# Finding the thickness of a film with (001) faces that gives AlN (rock salt) a wanted minimum direct gap

For AlN (rock salt), we look for the thickness of a film with (001) faces that brings the minimum direct gap to 3.39 eV, within 0.01 eV. Each setting is calculated with PBE, using FLEUR. All structures used here come from an earlier relaxation with PBEsol. Possible runs are restricted to the settings 6.1, 8.1, 10.1 and 12.2 Å.

Starting at 10.1 Å, the value comes out as 3.44 eV. This is too high, and one run does not show which way to go, so a second run is made at 6.1 Å. It gives 3.27 eV. Between 6.1 Å and 10.1 Å the value passes the target, so the next setting is 8.1 Å. The result is 3.39 eV. The result falls within the tolerance. No further runs are needed.